## The biaxial strain in the (001) plane at which HfWO4 (P4/nmm) reaches a given volume per atom

To find the biaxial strain in the (001) plane at which HfWO4 (P4/nmm) has a volume per atom of 11.00 Å³ (within 0.03 Å³), calculations were run with PET-OMat-S using UPET 0.3.1. Within this data set, results can only be looked up at -1, 0, +1 and +2 %.

The search starts at 0 %, where the result is 10.81 Å³.

The current value is too low, and stretching a crystal usually gives it more volume. The search therefore moves to +1 %, which gives 10.98 Å³.

This meets the target of 11.00 Å³ within the tolerance. The search took two runs in total.